**Value of the biaxial strain in the (010) plane for a chosen volume per atom in ZnBe10CdO12 (P1)**

At which biaxial strain in the (010) plane does the volume per atom of ZnBe10CdO12 (P1) reach 8.38 Å³, within 0.01 Å³? MACE-MPA-0 calculations in MACE answer this. Calculations are available only at the following settings: 0, +1, +2 and +3 %.

The search begins at 0 %, with a result of 8.18 Å³. The value so far is too low. Since stretching a crystal usually gives it more volume, the next run uses +1 %, which gives 8.28 Å³. A straight line through the two latest runs gives about +2.0 %. Rounded to the nearest setting, +2 %, the run yields 8.37 Å³. The target of 8.38 Å³ is thus met within the tolerance, and the search stops here.